In this section I try to find which of 8 sheets that contain lead has a band gap of 2.22 eV to within 0.04 eV, calculating the band gap of one candidate after another with LDA in the unnamed plane-wave code.

The mean nearest-neighbour distance of each candidate is already known from earlier calculations and is listed in the table below.

| candidate | mean nearest-neighbour distance (Å) |
|---|---|
| Ge3PbS4 | 2.41 |
| GePbS2 | 2.49 |
| PbI2 | 3.18 |
| PbBr2 | 2.99 |
| Pb4I7Br | 3.11 |
| PbS | 2.64 |
| PbIBr | 3.05 |
| GePb3S4 | 2.56 |

Earlier results for sheets that contain lead show that those with a larger mean nearest-neighbour distance mostly also have a larger band gap, and this trend was used to guide the choice of candidates.

The first calculation was done for Pb4I7Br, and the result is 2.37 eV. The result is too high, which points to a smaller mean nearest-neighbour distance. The next candidate is therefore PbIBr, with a mean nearest-neighbour distance of 3.05 Å, and it gives 2.23 eV. That is within the tolerance, which identifies this crystal as the one being searched for.